At which pressure does the density of V3Si (Pm-3n) come to 5.96 g/cm³, within 0.02 g/cm³? Calculations with r2SCAN in VASP 6.6.1 answer this. Results are available for 0, 4, 8 and 12 GPa, and nowhere in between.

Starting at 0 GPa gives a value of 5.85 g/cm³. The value so far is too low. Since pressure raises the density, the next run uses 8 GPa, which gives 6.07 g/cm³. By a linear estimate from the last two runs, the target lies at about 4.0 GPa. Running at 4 GPa, the nearest available setting, gives 5.96 g/cm³. That result is close enough to 5.96 g/cm³, and the search stops after three runs.

In the order in which they were made, the runs described above are as follows.

| pressure (GPa) | density (g/cm³) |
|---|---|
| 0 | 5.85 |
| 8 | 6.07 |
| 4 | 5.96 |